Choosing the pressure at which MgGeO2 (P4mm) attains a required band gap

This section looks for the pressure at which the band gap of MgGeO2 (P4mm) comes to 2.69 eV (to within 0.02 eV). The calculations use GLLB-SC in GPAW. The crystal structures had been relaxed beforehand with another method, rev-vdW-DF2. Runs are possible at 0, 1.5, 3 and 6 GPa and at no other settings.

A first calculation at 3 GPa yields 2.92 eV. This is above the target. With only one result, the direction is not yet known, so a second run at 1.5 GPa is needed. It yields 3.03 eV. The last two points, joined by a straight line, reach the target at about 6.1 GPa. The closest available setting, 6 GPa, gives 2.70 eV. Since this is close enough to 2.69 eV, the search ends at this point.